Screening of crystals that contain nickel for a target mean nearest-neighbour distance

The aim was to identify, among 10 crystals that contain nickel, a crystal whose mean nearest-neighbour distance equals 2.636 Å to within 0.030 Å. Calculations at the LDA level were run with CP2K for one candidate at a time. The following table lists the candidates together with their known mean atomic mass.

```
candidate   structure  mean atomic mass (u)
NiI2             R-3m                 104.2
NiI         rock salt                  92.8
Ni2BrN          P-4m2                  52.8
NiSi             Pmmn                  43.4
La2Ni3           Cmce                  90.8
TiNiSi2Ge2         C2                  51.3
NiH         rock salt                  29.9
Al2GaNi2         P3m1                  48.2
Ni3Sn2Bi2          Cm                 118.8
NiCu          WC type                  61.1
```

Since, for crystals that contain nickel, a higher mean atomic mass has mostly been accompanied by a larger mean nearest-neighbour distance in earlier results, candidates are chosen with this in view.

1. The search was started with Al2GaNi2. Its mean nearest-neighbour distance was found to be 2.383 Å.
2. Since the last result was too low, a candidate with a higher mean atomic mass was taken. For NiCu (61.1 u), 2.443 Å was obtained.
3. Drawing a straight line through the previous two results pointed to a mean atomic mass of about 102.6 u. Among those left, NiI2 (104.2 u) was closest. Its result was 2.671 Å.
4. A linear estimate from the last two results placed the target at a mean atomic mass of about 97.6 u. The nearest candidate left was NiI (92.8 u), which gave 2.666 Å.

The target of 2.636 Å is thus met within the tolerance, and the search is concluded after four runs.